Selection among crystals of space group P4/mmm that contain iodine by Young's modulus

The target is a Young's modulus of 13 GPa, within 1 GPa. The candidates are 12 crystals of space group P4/mmm that contain iodine. One candidate at a time is calculated with PBEsol in VASP. The following table shows the mean nearest-neighbour distance for each candidate. The values come from earlier calculations.

```
candidate   mean nearest-neighbour distance (Å)
CsNaI2                                   3.6075
K2PtI4                                   2.8956
LaSc2S4I                                 2.5840
SrLi4Se2I2                               2.6794
CsSnI2Cl                                 3.1634
CaLi4Se2I2                               2.6371
K4HI3                                    3.2245
CsSnI2Br                                 3.2320
K2IBr                                    3.4060
K3I2Br                                   3.5664
Na2IF                                    2.8988
RbLiI2                                   3.4083
```

For crystals of space group P4/mmm that contain iodine, the mean nearest-neighbour distance and the Young's modulus tend to move in opposite directions. A larger mean nearest-neighbour distance usually means a lower Young's modulus. The search uses this pattern.

First, CsSnI2Br is calculated. It gives 23 GPa. The target is lower. Hence CsNaI2 is tried, whose mean nearest-neighbour distance is larger at 3.6075 Å. Its value is 14 GPa. This is the crystal sought. The search stops after two runs.